To find the pressure giving NaTi2BiO6 (P4mm) a band gap of 2.212 eV (tolerance 0.005 eV), a series of LDA calculations was carried out in VASP 6.6.1. Calculations are available only at 0, 2, 4 and 8 GPa.

The first run, at 0 GPa, gives 2.266 eV. With the first result too high at an end of the range, only one side of the settings was left to try. Setting 4 GPa came next and yielded 2.190 eV.

The last two runs, joined by a straight line, reach the target at approximately 2.8 GPa. The next run is therefore at 2 GPa, which gives 2.215 eV. That is close enough to the target of 2.212 eV, and the search stops after three runs.